Searching crystals that contain zirconium for a target formation energy

The aim here is to find, among 11 crystals that contain zirconium, one with a formation energy of -0.5563 eV/atom to within 0.1000 eV/atom. Each candidate gets its own PBE calculation in VASP, one after the other.

From previous calculations we know the volume per atom for every candidate. Here they are:

| candidate | structure | volume per atom (Å³) |
|---|---|---|
| Zr3Si3N8 | C2 | 12.1 |
| ZrAg2WS6 | R3 | 20.9 |
| ZrHf4CoBi9 | P4/n | 25.6 |
| ZrHf2TiN4 | Cmmm | 11.3 |
| ZrHf4N5 | Immm | 11.8 |
| ZrGe2SnO8 | P-1 | 10.4 |
| ZrHfH2 | Pmm2 | 12.8 |
| ZrHf2Ti2N5 | R-3m | 11.0 |
| ZrAl2 | cubic Laves | 17.8 |
| ZrHfO4 | P2_1 | 11.8 |
| NaLaZr2O6 | Pmm2 | 14.4 |

For crystals that contain zirconium, past results suggest that a higher formation energy usually comes with a larger volume per atom. We pick candidates with that in mind.

Our first calculation, for ZrHf4N5, gives -1.7568 eV/atom. The result is below the target, so the next pick has a larger volume per atom. That is ZrAl2, with 17.8 Å³, and it gives -0.5415 eV/atom. With that, we have found the crystal we wanted, and no further candidates need checking.